For HgCl (I4/mmm), the task is to tune the biaxial strain in the (100) plane until the effective electron mass is 0.56 mₑ to within 0.01 mₑ. The calculations were done with rev-vdW-DF2 in VASP. We can only run at -2, -1, 0, +1 and +2 %, which means the closest match among those is the best we can report.

First run: -2 %, giving 0.47 mₑ. That first value was too low, and because it came from the setting at the edge of the range, there's just one direction left to try. -1 % came next and gave 0.51 mₑ. From the last two runs, a linear estimate gives about +0.2 %. The next run is at 0 %, the closest setting available, and it gives 0.56 mₑ. Good enough, as it's inside the tolerance, and the search ends there.